Using VASP with PBE, we determine the biaxial strain in the (10-10) plane at which the band gap of Mg2SiSnO6 (R3) comes to 3.38 eV, allowing a tolerance of 0.01 eV. Runs are limited to 0, +0.75, +1.5 and +2.25 %, and no intermediate settings are available.

The initial calculation at +1.5 % yields 3.26 eV. As the result is too low and the direction of change is not yet known, a second calculation follows at +0.75 %. It yields 3.32 eV. A straight line through the last two runs reaches the target at about 0.00 %. The nearest available setting is 0 %, which gives 3.38 eV. With this, the target of 3.38 eV is met within the tolerance, and the search stops here.